Search over biaxial strain in the (010) plane for a target minimum direct gap of HfO2 (P2_1/c)

At which biaxial strain in the (010) plane does the minimum direct gap of HfO2 (P2_1/c) reach 3.94 eV, within 0.01 eV? WC calculations in SIESTA 5.4.2 answer this. All crystal structures are those relaxed with PBE before the present runs. Calculations are available only at -4.5, -3, -1.5 and 0 %.

At 0 %, the starting point, the result is 3.91 eV. A value below the target at the end of the range leaves only one direction open. The run with -3 % comes next and gives 4.09 eV.

Since the target falls between the runs at -3 % and 0 %, the next run is at -1.5 %, between them. The result is 3.95 eV. The result meets the target of 3.94 eV within the tolerance. The search is complete. Exactly 3.94 eV would lie at about -1.12 %, interpolated between the runs.

The table that follows lists each run described above, in order.

| strain (%) | minimum direct gap (eV) |
|---|---|
| 0 | 3.91 |
| -3 | 4.09 |
| -1.5 | 3.95 |